The question for Bi2Se3 (single layer) is which biaxial strain in its plane puts its minimum direct gap at 1.14 eV, allowing 0.01 eV either way. We find out with PBEsol calculations in VASP 6.6.1. Calculations were possible only at 0, +0.8, +1.6 and +3.2 %.

Starting with 0 %, we get 1.17 eV.

Because the starting setting was already at the edge of the range, a result that is too high leaves the search with only one direction to move in. Trying +0.8 % next gives 1.14 eV. With this result inside the tolerance, we can stop the search.